**Screening crystals of space group R3m by maximum zone-centre phonon frequency without LO shift**

Among 15 crystals of space group R3m, which one has a maximum zone-centre phonon frequency without LO shift of 141 cm⁻¹ (within 20 cm⁻¹)? We compute candidates singly with PET-MAD-S 1.6 in UPET 0.3.1. For each candidate, the mean atomic mass is already known:

| candidate | mean atomic mass (u) |
|---|---|
| ZrTi2Ta2N5 | 61.89 |
| CdPbTeSe | 131.55 |
| VWCO | 65.70 |
| Si5Sn3C6 | 40.62 |
| Mg3PbTe2Se2 | 86.66 |
| CuGeAsTe | 84.67 |
| Zn5Te4S | 86.94 |
| AlBSb2 | 70.33 |
| AuSbTe2 | 143.48 |
| Si3C | 24.07 |
| GaAlAs2 | 61.64 |
| Ga4SbAsP4 | 59.95 |
| MgSnBi2 | 140.24 |
| Ga2Au2C3 | 81.35 |
| Al3Ga2AsP4 | 41.92 |

We let earlier results guide the choice: for crystals of space group R3m, the maximum zone-centre phonon frequency without LO shift is mostly lower where the mean atomic mass is higher.

First we compute VWCO and find a maximum zone-centre phonon frequency without LO shift of 715 cm⁻¹.

Since the value is too high, we choose AuSbTe2, with a higher mean atomic mass of 143.48 u, and obtain 145 cm⁻¹.

This meets the target 141 cm⁻¹, so this crystal is the one we look for. The search ends after two runs.